**The share of Mg replaced by Li needed for a given mean nearest-neighbour distance of MgAg (CsCl type)**

At which share of Mg replaced by Li does the mean nearest-neighbour distance of MgAg (CsCl type) reach 2.8641 Å, within 0.0080 Å? Calculations with PBE+D4 in CP2K 2026.2 answer the question. Calculations are available only at 0, 33.3, 66.7 and 100 %.

Starting at 33.3 %, the result is 2.8050 Å. The result lies below the target. Since one run cannot show the direction, a second one is made at 0 %. It yields 2.8689 Å. This meets the target of 2.8641 Å within the tolerance, which ends the search.